The question is which of 8 crystals that contain potassium has a minimum direct gap of 5.647 eV, within 0.100 eV. The minimum direct gap is calculated one candidate at a time with PBEsol in GPAW.

Each candidate's mean atomic mass is already known. The table below shows these values.

```
candidate	structure	mean atomic mass (u)
KScO2	R-3m	29.01
KHClF	Ima2	23.64
KC	I4_1/acd	25.55
K4SnS4	P-43m	44.82
K4AlCuF8	C2/m	28.49
K3TaNb2O9	Cmmm	41.87
KHSO4	P2_1/c	19.45
K2TlSbBr6	Fm-3m	88.38
```

Within crystals that contain potassium, the mean atomic masses and minimum direct gaps from earlier results mostly move in opposite directions. A higher mean atomic mass thus points to a smaller minimum direct gap. This guides which candidate is tried next.

The search begins with K2TlSbBr6, which gives a minimum direct gap of 0.644 eV.

The target is higher than this result. A candidate with a lower mean atomic mass is therefore chosen. KC, at 25.55 u, gives 3.236 eV.

Too low, so we move to a lower mean atomic mass. The candidate is KHSO4, at 19.45 u. The calculation yields 5.698 eV.

KHSO4 meets the target with 5.698 eV. The search took three runs.